### Search for a target electron affinity among films that contain zinc

Using RPBE in SIESTA 5.4.2, I went through 8 films that contain zinc one at a time to find one with an electron affinity of 3.0 eV, allowing 0.1 eV. Before these runs, the structures had already been relaxed with PBE. For each candidate, the band gap from earlier calculations is shown in the table.

| candidate | crystal structure | film | band gap (eV) |
|---|---|---|---|
| Mg2ZnHgTe4(11-20) | R3m | 9.1 Å | 1.881 |
| ZnSiN2(11-20) | P3m1 | 4.6 Å | 1.190 |
| ZnS(11-20) | P6_3mc | 5.8 Å | 3.138 |
| Mg2Zn2HgTe5(11-20) | R3m | 6.8 Å | 1.877 |
| Mg2ZnCdS4(11-20) | P3m1 | 10.1 Å | 2.744 |
| La2ZnP2Te(11-20) | P-6m2 | 9.2 Å | 1.150 |
| Zn5Se2S3(11-20) | R3m | 7.9 Å | 2.731 |
| MgZn4Te5(11-20) | R3m | 4.4 Å | 2.837 |

Earlier results for films that contain zinc showed that those with a larger band gap mostly had a smaller electron affinity, so I used that to guide the choice.

I started with Mg2ZnCdS4(11-20), which gave 3.2 eV. Too high, so I moved to a larger band gap and tried ZnS(11-20), whose band gap is 3.138 eV. The result was 3.0 eV. Since that was close enough to 3.0 eV, this crystal was the one sought.